PBEsol calculations in the unnamed code are run on 13 crystals that contain arsenic, one at a time, until one shows a maximum zone-centre phonon frequency without LO shift of 345.8 cm⁻¹ within 7.0 cm⁻¹.

The bulk modulus of every candidate is known from earlier calculations and listed below.

| candidate | bulk modulus (GPa) |
|---|---|
| NaScZn4As4 (P2/m) | 66 |
| BeAl2SiAs4 (I-42m) | 76 |
| AlGaIn4As6 (P3m1) | 59 |
| Al4SbAs2P (P3m1) | 69 |
| Ga3SbAsP (P3m1) | 65 |
| CuGeAsSe (R3m) | 72 |
| Ga3AlAs4 (P-4m2) | 70 |
| Ga5AsP4 (I-4) | 82 |
| ZnSnAsP (R3m) | 62 |
| AgPbAs (P4_2/mmc) | 46 |
| InSbAsN (P3m1) | 72 |
| Al2SbAs (P3m1) | 61 |
| AlGaIn2AsP3 (Cm) | 72 |

In earlier results on crystals that contain arsenic, the maximum zone-centre phonon frequency without LO shift was mostly higher for those with a higher bulk modulus. This trend guides the choice.

For Al2SbAs, the first candidate, the calculated maximum zone-centre phonon frequency without LO shift is 367.8 cm⁻¹. This is too high, so the next candidate has a lower bulk modulus: AlGaIn4As6, at 59 GPa. It gives 348.6 cm⁻¹. With this result, the crystal fits the target of 345.8 cm⁻¹, and no further candidates are needed. The search took two runs.